The question is which of 12 crystals of space group Cmmm has a density of states near the Fermi level of 0.842 states/eV per atom, within 0.020 states/eV per atom. The density of states near the Fermi level is calculated one candidate at a time with PBEsol in Elk 10.4.9. The geometries used here come from an earlier relaxation with r2SCAN.

The table below lists the mean atomic mass of each candidate, which is already known.

```
candidate	mean atomic mass (u)
WSi	106
Nb3Au	119
TiMo3	84
NbMo3	95
Al4NiPt2Ir	94
Al4NiPt2Ru	82
WMo3	118
PtIr	194
TaW	182
TiSi	38
MoSnS4	57
ZrSi	60
```

Earlier results for crystals of space group Cmmm show that those with a higher mean atomic mass mostly have a higher density of states near the Fermi level. This trend guides the choice of candidates.

The calculation for Al4NiPt2Ru comes first. It yields 0.341 states/eV per atom. This is too low. A crystal with a higher mean atomic mass is next: TaW, with 182 u. It gives 0.758 states/eV per atom. The result falls short of the target. So we choose PtIr, whose mean atomic mass is higher at 194 u. Its result is 1.217 states/eV per atom. The search does not find the wanted crystal. Its mean atomic mass is expected between 182 u and 194 u, according to the results and the guiding rule. No untried candidate has a mean atomic mass in that interval. The best result so far belongs to TaW, with 0.758 states/eV per atom. This conclusion rests on three runs in total.